The task is to find, among 17 crystals that contain hafnium, one with a mean nearest-neighbour distance of 2.5684 Å within 0.0400 Å. Each candidate is calculated in turn with PET-MAD-S 1.6 in UPET.

For all candidates, the mean atomic mass is given below:

```
candidate  structure  mean atomic mass (u)
HfPtSi2       Pmn2_1                107.44
Zr4HfN5         Immm                 61.34
La2HfS2N2      P-6m2                 78.35
HfSiC2           R3m                 57.65
ZrHf4CN4         R3m                 87.32
HfSiGe2O8       Cmm2                 39.99
ScHfV2W2        Imm2                115.50
HfTiNbN3        I4mm                 60.21
HfMo3N4         P2/m                 65.30
HfTeF2        P4/mmm                 86.02
HfSi2N4           Cc                 41.53
Ba2HfPbO6     P4/mmm                 75.63
HfS        rock salt                105.28
Hf4TiC5         C2/m                 82.19
HfNbSiC          R3m                 77.87
ZrHf3Re8        P3m1                176.36
Zr2Hf2CN2         P2                 82.78
```

Guide for the choice: in earlier results for crystals that contain hafnium, the mean nearest-neighbour distance is mostly larger where the mean atomic mass is higher.

The search begins with Zr4HfN5, which gives 2.2772 Å. The result lies below the target, so ZrHf4CN4, whose mean atomic mass is higher at 87.32 u, is tried. It gives 2.2690 Å. The result for ZrHf4CN4 moved away from the target, against the rule of thumb, so mean atomic mass is not all that counts. The search continues. Since the value is too low, the search moves to a higher mean atomic mass. The choice is ScHfV2W2 (115.50 u), which gives 2.7854 Å. From the last two results, a linear estimate points to a mean atomic mass of about 103.66 u. Of the remaining crystals, HfS, at 105.28 u, is nearest. It gives 2.5655 Å. Match found. The search is complete after four runs.